It is asked at which share of Te replaced by Se the density of Zn3CdTe4 (P-43m) reaches 5.64 g/cm³, within 0.01 g/cm³. The question is answered by calculations with PET-OMAD-S in UPET 0.3.1. The settings open to calculation are restricted to 0, 25, 50, 75 and 100 %.

The first run, at 25 %, gives 5.71 g/cm³.

This exceeds the target, but one run alone does not reveal how the value responds to the setting. A second run at 50 % gives 5.64 g/cm³.

The deviation from the target of 5.64 g/cm³ is within the tolerance, so the search stops here, after two runs in all.